I am searching for the strain along [001] under uniaxial stress that brings the volume per atom of Ge (diamond) to 24.07 Å³, within 0.01 Å³. Each run is a PBE calculation in GPAW 26.7.0. Runs are possible at 0, +0.5, +1 and +1.5 % and at no other setting.

The first run, at 0 %, gives 23.98 Å³. The current value is too low, and stretching a crystal usually gives it more volume. That points me to +0.5 %, which came out at 24.03 Å³. By a straight line through the last two results, the target lies at about +0.90 %. I ran the nearest setting, +1 %, and got 24.09 Å³. The search ends here. 24.07 Å³ lies between what +0.5 % and +1 % give, and there is nothing available between them. Both results are outside tolerance. Closest: +1 %, 24.09 Å³. Linear estimate for the target: about +0.83 %.